The question was what strain along [100] under uniaxial stress brings the density of HfWO4 (P2_1) to 10.682 g/cm³, give or take 0.008 g/cm³. I searched for the answer with r2SCAN in VASP 6.6.1. Any run I do has to be at one of 0, +1.2, +2.4 and +3.6 %, as no other settings are possible.

The first calculation was at 0 %. It came out at 10.843 g/cm³.

The value so far was too high. Since stretching a crystal usually lowers its density, I knew which side to go to, and the next run at +2.4 % gave 10.739 g/cm³.

The last two runs, joined by a straight line, point to about +3.7 %. I went with +3.6 %, the closest I could do, which gave 10.686 g/cm³.

This is close enough to 10.682 g/cm³, and the search ended with that run.